Candidates are taken from 8 sheets that contain vanadium and calculated one by one with VASP at the r2SCAN level, until one has a work function within 0.05 eV of 5.37 eV.

Values of the mean nearest-neighbour distance, known from earlier calculations, are:

| candidate | mean nearest-neighbour distance (Å) |
|---|---|
| VCl3 | 2.380 |
| VTe2 | 2.726 |
| VF3 | 1.949 |
| HfVTeSeS2 | 2.521 |
| VSe2 | 2.498 |
| V2PTe2 | 2.505 |
| VWSe4 | 2.508 |
| HfVTe2S2 | 2.565 |

Among sheets that contain vanadium, a larger mean nearest-neighbour distance has mostly gone with a smaller work function in earlier results, and the search uses this. For VWSe4, the first candidate, the calculation gives 5.59 eV. The value is too high. HfVTe2S2, whose mean nearest-neighbour distance is larger at 2.565 Å, is calculated next and gives 5.39 eV. The result matches 5.37 eV, so this crystal is the one sought. The search ends after two runs.